The aim here is to find the biaxial strain in the (001) plane that gives SrTiO3 (cubic perovskite) a band gap of 3.168 eV, within 0.020 eV. All runs use G0W0@LDA, in ABINIT 10.8.3. The geometry of each crystal was relaxed beforehand, using PBEsol. The available runs are limited to 0, +1.5, +3 and +4.5 %.

Starting at +4.5 %, the value is 3.071 eV. The opening run used the extreme setting at one end. Its result was too low. So the search moves inward to +1.5 %. This gives 3.264 eV. A straight line through the last two points crosses the target at about +3.0 %. The run at +3 %, the nearest setting, gives 3.159 eV. That is within the tolerance, so no further run is needed.